Which share of Ga replaced by In gives AlGa3SbP3 (Pmm2) a lattice parameter b of 4.101 Å, to within 0.010 Å? Calculations with PBEsol in VASP are used to find out. Consider only 0, 16.7, 66.7, 83.3 and 100 %, since runs at any other setting are not possible here.

A first calculation at 83.3 % gives 4.147 Å. This is too high. One run does not show which direction lowers the value, so a second run is made at 100 %. It gives 4.193 Å. Drawing a straight line through the last two results puts the target near 67 %. The closest setting available is 66.7 %. It gives 4.099 Å. The tolerance is satisfied, and the search is complete.